We want the strain along the line at right angles to a shortest lattice vector under uniaxial stress that brings the ionisation energy of CrSBr (single layer) to 5.802 eV, to within 0.008 eV. Calculations with PBE in VASP are used to find it. Calculations are available only at the following settings: -2.4, -1.2, 0, +1.2 and +2.4 %.

Our first setting is −1.2 %. The result is 5.849 eV. The result lies above the target. A second run at 0 % is needed to find the direction, and it gives 5.888 eV. Fitting a straight line to the last two runs places the target at about −2.6 %. We take −2.4 %, the nearest available setting, which yields 5.803 eV. That is close enough to 5.802 eV to fall within the tolerance, and the search stops after three runs.